For Al4C3 (R-3m), we search for the biaxial strain in the (0001) plane that brings the volume per atom to 12.273 Å³, within 0.060 Å³. Each run uses PBE in VASP 6.6.1. The available runs use -3, -1.5, 0, +1.5 and +3 %, and nothing lies in between.

The first run, at 0 %, gives 11.652 Å³. So far the value is too low. We know that stretching a crystal usually gives it more volume. This points to +1.5 % as the next setting, and it yields 11.953 Å³. A linear estimate gives about +3.1 %. Since +3 % is the nearest available setting, we run it and get 12.257 Å³. With this value inside the tolerance, no further run is needed.